### Searching among crystals of space group Amm2 for a crystal with a chosen volume per atom

The aim is to find which of 13 crystals of space group Amm2 has a volume per atom of 26.4 Å³, within 0.5 Å³, calculating one candidate at a time with PBE+U in VASP. The table gives the known mean atomic mass of every candidate.

| candidate | mean atomic mass (u) |
|---|---|
| Gd5Ga2P | 120 |
| SrNi2PbO6 | 51 |
| GdAlFe | 80 |
| EuTa2Nb4O16 | 50 |
| Eu2Ag8As | 113 |
| Ba3LaCr2O8 | 56 |
| EuAlCu | 81 |
| V4Cr2O9F3 | 28 |
| Ca3LaCr2O8 | 35 |
| Rb4CoCu3F12 | 41 |
| MgCo2SnO6 | 36 |
| V9CrO15F5 | 28 |
| Sr3LaCr2O8 | 45 |

Guiding the choice is a rule from earlier results for crystals of space group Amm2: a higher mean atomic mass mostly comes with a larger volume per atom.

Starting with MgCo2SnO6, the calculation gives 11.6 Å³.

Since the result is too low, Gd5Ga2P is chosen next for its higher mean atomic mass of 120 u, and it gives 26.1 Å³.

With this result the crystal that was looked for has been found.